Target: a volume per atom of 19.46 Å³ for NbCr2AlSe6 (R3), within 0.02 Å³, reached by adjusting the biaxial strain in the (0001) plane. Each run is a PBEsol calculation in VASP. Calculations are possible at -0.75, 0, +0.75 and +1.5 % and at no other setting.

First, 0 % is tried, giving 19.60 Å³. The value so far is too high. Since stretching a crystal usually gives it more volume, -0.75 % was run next. It gave 19.46 Å³. The target is reached within the tolerance, and the search is stopped.